# Determination of the biaxial strain in the (001) plane that gave Zr2SiSnO8 (I-4m2) the wanted volume per atom

The task was to find the biaxial strain in the (001) plane at which the volume per atom of Zr2SiSnO8 (I-4m2) reached 12.67 Å³, within 0.02 Å³. This was determined with CHGNet 0.3.0+D3(BJ) calculations in the chgnet package. Only the settings -1, 0, +1 and +2 % were available for runs.

A first calculation at 0 % returned 12.35 Å³. The last result was too low. The next setting, +2 %, was chosen on the side indicated by the fact that stretching a crystal usually gives it more volume. It gave 12.68 Å³. The tolerance was met, and the search ended here.